I sought the strain along [1-100] under uniaxial stress at which the mean nearest-neighbour distance of WS2 (R3m) reaches 2.4075 Å within 0.0010 Å, using optB88-vdW calculations in CP2K 2026.2. Calculations can be carried out only at the following settings: -2.4, -1.6, -0.8 and 0 %.

The initial calculation at -0.8 % resulted in 2.4165 Å. The value obtained so far was too high. Since stretching a crystal usually moves its atoms apart, I chose -1.6 % as the next setting, which gave 2.4100 Å. I continued in the same direction to -2.4 %, as the last step had not gone far enough. This yielded 2.4036 Å. Neither -2.4 % nor -1.6 % brought the result within the tolerance, although these adjacent settings bracket the target of 2.4075 Å. The best of the two is -1.6 %, at 2.4100 Å. By linear interpolation, the target would be met at approximately -1.91 %.